## Finding a crystal with a required Young's modulus among crystals that contain magnesium

Our question is which of 10 crystals that contain magnesium has a Young's modulus equal to 41.37 GPa, within a tolerance of 6.00 GPa. We answer it by calculating one candidate at a time, with PBEsol in the unnamed plane-wave code.

Before we begin, it is helpful to see the volume per atom of each candidate. The values in the table come from earlier calculations.

```
candidate      structure  volume per atom (Å³)
MgAl                R-3m                 19.11
MgZnSi2Sb2As2         C2                 25.22
MgGaInO4            Imma                 11.62
MgZn5Te6           P-31m                 23.39
CaMg2ZnCd2O6          Cm                 14.00
MgNi2Ge          Heusler                 12.40
MgHgS2              P3m1                 23.94
Mg2ZnCd3Te6         P31m                 32.82
MgTiO3               R3c                 10.16
YMgGe           P6_3/mmc                 20.99
```

To choose among the candidates, we can draw on earlier results for crystals that contain magnesium. In these, crystals with a larger volume per atom mostly have a lower Young's modulus.

1. To begin with, we calculate MgGaInO4 and find a Young's modulus of 175.73 GPa.
2. The result lies above the target. We therefore turn to MgHgS2, which has a larger volume per atom of 23.94 Å³, and obtain 44.22 GPa.

With this result we have found the crystal we were looking for, and no further candidates need to be examined.